We want to find the share of Zr replaced by Ti at which ZrRe2 (P6_3/mmc) has a lattice parameter c of 8.65 Å, give or take 0.01 Å. To do so, we run calculations with r2SCAN in VASP. Only the following settings can be computed: 0, 25, 50, 75 and 100 %.

A first calculation at 50 % yields 8.52 Å. This falls short of the target. One result alone cannot tell us the direction to go, so we try 75 % next and get 8.46 Å. The wrong direction, as it turned out. A run at 25 %, on the other side, yields 8.58 Å. The last step went the right way but not far enough, so the next run is at 0 %, further on. It gives 8.65 Å. That result lies within the tolerance, and the search ends here, after four runs.